Searching over the pressure for a wanted mean nearest-neighbour distance in AlInO3 (cubic perovskite)

The target for AlInO3 (cubic perovskite) is a mean nearest-neighbour distance of 2.0112 Å, within 0.0020 Å. The setting to find is the pressure, and PBE calculations in VASP 6.6.1 are used for it. The available settings are 0, 3, 6 and 9 GPa, and no others.

We start at 6 GPa and get 1.9917 Å. So far the result is too low. We know that pressure usually brings the atoms closer together. That points to 3 GPa, which gives 2.0017 Å. Drawing a straight line through the last two results gives roughly 0.1 GPa. The nearest setting we can use is 0 GPa, and it gives 2.0125 Å. That matches 2.0112 Å within the tolerance, so no more runs are needed.